The question in this part is which of 13 crystals that contain zinc has a band gap of 3.122 eV, within 0.100 eV, where the band gap is calculated for one candidate at a time with PBE+D3(BJ) in VASP 6.6.1. For the structures, I used geometries that had been relaxed earlier with PBEsol.

The table below lists the known mean atomic mass of all the candidates.

| candidate | structure | mean atomic mass (u) |
|---|---|---|
| Mg2ZnO3 | P-3m1 | 27.0 |
| NaZnAs | P4/nmm | 54.4 |
| LiZn | CsCl type | 36.2 |
| MgZnSi2O6 | R3 | 24.2 |
| ZnHgTeS | P3m1 | 106.4 |
| Mg2Zn3Te5 | R3m | 88.3 |
| ZnCu | CsCl type | 64.5 |
| Zn2SeS | R3m | 60.4 |
| Zn3BeSeS3 | R3m | 47.5 |
| CdZnS2 | P3m1 | 60.5 |
| Zn5TeS4 | R3m | 58.3 |
| Zn2Hg2TeSe3 | Pm | 112.1 |
| Mg3Zn2CdO6 | P3m1 | 34.3 |

Among crystals that contain zinc, previous results suggest that when the mean atomic mass is higher, the band gap is mostly smaller, so this relation was used to select candidates.

The first candidate is CdZnS2, whose band gap comes out as 1.455 eV. The value is below the target, so the search moves to a candidate with a lower mean atomic mass. This is Mg2ZnO3, whose mean atomic mass is 27.0 u, and it gives 3.129 eV. That is within the tolerance, which identifies this crystal as the one being searched for.